The goal is a volume per atom of 12.701 Å³ for RuSi (CsCl type), within 0.020 Å³. We look for the strain along [001] under uniaxial stress that gives it. The runs use RPBE in VASP 6.6.1. The catch is that runs exist for -4.5, -3, -1.5 and 0 % and for nothing in between.

At 0 %, the first run gives 12.820 Å³. Right now we are too high. From physics, stretching a crystal usually gives it more volume. So the next run should use -3 %. That run gives 12.606 Å³.

A linear estimate from the last two points puts the target near -1.7 %. We run at -1.5 %, the closest available setting. That gives 12.712 Å³. This is close enough. The run at -1.5 % gives 12.712 Å³. The search needed three runs.